Finding the share of Hf replaced by Ge that gives HfSiO4 (P2_1) a specified formation energy

The task is to find the share of Hf replaced by Ge at which the formation energy of HfSiO4 (P2_1) reaches −2.25 eV/atom, within 0.04 eV/atom. This is answered by calculations with PBEsol in the unnamed code. A run may be performed at each of the settings 0, 25, 50, 75 and 100 %, but at no other setting.

Starting at 50 %, the calculation gives −2.62 eV/atom.

This is below the target. To learn which way to go, a second run is made at 100 %, which gives −2.25 eV/atom. This result is acceptable within the tolerance, which ends the search.